The task was to set the pressure so that Si2Ge (Cm) had a volume per atom of 20.8 Å³, within 0.1 Å³. Calculations with Tersoff in LAMMPS 22 Jul 2025 answered it. The answer had to come from runs at 0, 2, 4 and 6 GPa. Those were the only settings allowed.

The search began at 6 GPa, which gave 19.7 Å³.
So far the result was too low. It is known that pressure lowers the volume per atom. That pointed to 2 GPa as the next setting. The run gave 20.4 Å³.
A straight line through the last two runs reached the target at about -0.3 GPa. The nearest available setting was 0 GPa. It gave 20.8 Å³.
That met the tolerance. The search was over after three runs.

All runs described above are collected here, in the order in which they were done.

```
pressure (GPa)	volume per atom (Å³)
6	19.7
2	20.4
0	20.8
```